Finding a crystal with a given surface energy among films that contain gold

Among 15 films that contain gold, I look for one whose surface energy is 1.564 J/m² within 0.040 J/m². Each candidate gets its own EAM calculation in LAMMPS.

From earlier calculations I already have the mean nearest-neighbour distance for every candidate:

| candidate | crystal structure | film | mean nearest-neighbour distance (Å) |
|---|---|---|---|
| Ag2Au7(10-10) | P-31m | 8.6 Å | 2.748 |
| Cu3Au(11-20) | R-3m | 8.1 Å | 2.521 |
| CuAu2(0001) | P-3m1 | 19.8 Å | 2.694 |
| Ag6Au(11-20) | R-3 | 7.6 Å | 2.788 |
| AuPt(110) | P4/mmm | 9.9 Å | 2.777 |
| Mg5Au(10-10) | R32 | 4.6 Å | 2.962 |
| NiAu2Pd(110) | P4/mmm | 4.1 Å | 2.599 |
| Cu5Au2(100) | C2/m | 4.4 Å | 2.476 |
| Au3Pt(111) | Cu3Au type | 9.3 Å | 2.751 |
| Cu5Au(001) | P2/m | 12.8 Å | 2.554 |
| AuPt3(001) | C2/c | 6.9 Å | 2.752 |
| CuAu(110) | P4/mmm | 8.1 Å | 2.625 |
| AgAu4(001) | Immm | 7.4 Å | 2.744 |
| Au5Pt(100) | C2/m | 21.2 Å | 2.820 |
| AgAu3Pd2(010) | C2/m | 12.8 Å | 2.746 |

Earlier results for films that contain gold show that those with a larger mean nearest-neighbour distance mostly have a smaller value of surface energy. I use this to choose the next candidate.

My first run is for Cu5Au(001), and the result is 1.309 J/m².

That is too low, so I take a crystal with a smaller mean nearest-neighbour distance next: Cu5Au2(100), whose mean nearest-neighbour distance is 2.476 Å. It gives 1.710 J/m².

Linear estimate from the last two runs: a mean nearest-neighbour distance of about 2.504 Å. Of those left, Cu3Au(11-20) (2.521 Å) is nearest and gives 1.550 J/m².

The result lies within the tolerance, so this crystal is the one sought.